## Pressure as a means of setting the Young's modulus of Pt (fcc)

At what pressure does the Young's modulus of Pt (fcc) reach 188 GPa, within 2 GPa? We answer this with PBEsol calculations in VASP. Runs are limited to 0, 2.5, 5 and 10 GPa, and no intermediate settings are available.

A first calculation is made at 10 GPa and gives 225 GPa. At the extreme setting used first, the value was too high. Settings on one side are therefore the only ones left, and 2.5 GPa was tried next. It gave 198 GPa.

The last two results define a straight line that meets the target at about -0.3 GPa. At 0 GPa, the nearest setting available, the value is 189 GPa. This lies within the tolerance, and the search is complete after three runs in total.